Mean nearest-neighbour distance of Si4SnC5 (P3m1) as a function of biaxial strain in the (0001) plane

The aim here is to find the biaxial strain in the (0001) plane at which Si4SnC5 (P3m1) has a mean nearest-neighbour distance of 1.9061 Å, within 0.0005 Å. The mean nearest-neighbour distance was calculated with PBEsol in VASP 6.6.1. Runs could be performed only at -0.8, 0, +0.8 and +1.6 %.

The search begins at -0.8 %, with a result of 1.8967 Å. At this point the value is too low. It is known that stretching a crystal usually moves its atoms apart. Following this, we chose 0 %, which gives 1.8999 Å. Fitting a straight line to the last two points gives an estimate of about +1.55 %. The next run is at the nearest available setting, +1.6 %, and gives 1.9062 Å. That result lies within the tolerance, so the search stops after three runs.